A screen of crystals that contain phosphorus for a chosen minimum direct gap

We have 13 crystals that contain phosphorus. We want one whose minimum direct gap is 2.39 eV, give or take 0.10 eV. The minimum direct gap comes from G0W0@PBE calculations in ABINIT, one crystal after another. The structures used here come from an earlier relaxation with r2SCAN. For every candidate, we already know the mean atomic mass:

```
candidate          mean atomic mass (u)
AlP (zinc blende)                  29.0
Al3AsP2 (P3m1)                     36.3
AlBP2 (P-4m2)                      24.9
InP (zinc blende)                  72.9
GaBP2 (P-4m2)                      35.6
BP (wurtzite)                      20.9
InPO4 (Cmmm)                       35.0
GaP (wurtzite)                     50.3
AlGa2As2P (P3m1)                   57.9
BP (zinc blende)                   20.9
Ga2InAsP2 (P3m1)                   65.2
KSnP (P6_3mc)                      62.9
GaAlP2 (P-4m2)                     39.7
```

We use a trend from earlier results. In crystals that contain phosphorus, the minimum direct gap is mostly smaller when the mean atomic mass is higher.

For GaP, the first candidate, the minimum direct gap is 2.02 eV. The result is below the target. Next: a crystal with a lower mean atomic mass, namely GaAlP2 (39.7 u). Result: 2.37 eV. So the search ends with this crystal, close enough to 2.39 eV.